**Finding the biaxial strain in the (010) plane that gives IrRu3O8 (Cmmm) a chosen volume per atom**

At which biaxial strain in the (010) plane does the volume per atom of IrRu3O8 (Cmmm) reach 10.71 Å³, to within 0.03 Å³? We answer this with r2SCAN calculations in GPAW 26.7.0. Keep in mind that runs can be done only at -2, -1, 0, +1 and +2 %.

At -2 %, the first result is 10.08 Å³. The current result is too low. We know that stretching a crystal usually gives it more volume, so we move to -1 %, and the value there is 10.23 Å³. A straight line through the two latest results hits the target at about +2.2 %. The closest setting is +2 %, with a result of 10.71 Å³. This is within the tolerance, so the search ends here.